I search 13 crystals of space group I-4m2 that contain oxygen for a band gap of 2.005 eV, within 0.200 eV. Each candidate gets its own LDA calculation in VASP 6.6.1.

Earlier calculations give the formation energy for each candidate, listed below.

| candidate | formation energy (eV/atom) |
|---|---|
| TaAlGe2O8 | −2.55 |
| SnSiO4 | −2.40 |
| ScTaSi2O8 | −3.38 |
| LuTaO4 | −3.64 |
| HfSiGeSnO8 | −2.77 |
| HfNbGe2O8 | −2.58 |
| LiLaP2O7 | −2.57 |
| TaAlSiGeO8 | −2.87 |
| TaAlO4 | −3.27 |
| Li2FeNiO4 | −1.75 |
| TaNbP2O8 | −2.30 |
| ZrHfO4 | −3.88 |
| LuScV2O8 | −3.29 |

Earlier results for crystals of space group I-4m2 that contain oxygen show that those with a higher formation energy mostly have a smaller band gap, and I use that to guide the choice.

First comes ScTaSi2O8. Its band gap is 3.704 eV.

Since the result lies above the target, I pick HfSiGeSnO8, whose formation energy is higher at −2.77 eV/atom. It gives 2.464 eV.

A linear estimate places the target at a formation energy near −2.54 eV/atom. Among the remaining crystals, TaAlGe2O8 with −2.55 eV/atom is closest. It gives 3.827 eV.

TaAlGe2O8 breaks the rule of thumb and lands further from the target. The formation energy is only part of it. Since the result lies above the target, I pick Li2FeNiO4, whose formation energy is higher at −1.75 eV/atom. It gives 0.000 eV.

The linear estimate from the last two results points to a formation energy of about −2.17 eV/atom. TaNbP2O8 is nearest among those left, with −2.30 eV/atom, and comes out at 0.000 eV.

Since the result lies below the target, I pick SnSiO4, whose formation energy is lower at −2.40 eV/atom. It gives 2.125 eV.

It falls within the tolerance, so this crystal is the one, found after six runs.